## The share of Ni replaced by Pd at which NiSi2 (fluorite) reaches the wanted volume per atom

The aim was a volume per atom of 15.27 Å³ for NiSi2 (fluorite), within 0.10 Å³, by adjusting the share of Ni replaced by Pd. All runs were r2SCAN calculations in the unnamed code. We can run at 0, 25, 50, 75 and 100 %, but not at anything in between or beyond those.

At 0 %, the starting point, the result was 13.03 Å³. The first run used a setting at one end of the range, and its result was too low. That leaves only the settings on one side, so I tried 25 % next, which gave 13.80 Å³. Drawing a straight line through the last two results gives about 73 % for the target. The closest setting I could use was 75 %, and there the result was 15.26 Å³. That falls within the tolerance, so no further runs were needed.